We determine the biaxial strain in its plane at which GaS (single layer) has an electron affinity of 3.78 eV. The tolerance is 0.02 eV. Calculations use LDA as implemented in SIESTA. Calculations are available only at 0, +1.2, +2.4 and +4.8 %.

We begin with 0 %, which gives 3.73 eV. A value that is too low results from the first, extreme setting. Only the settings on one side stay in play. +1.2 % follows and gives 3.77 eV. The search is complete after two runs, as this result lies within the tolerance.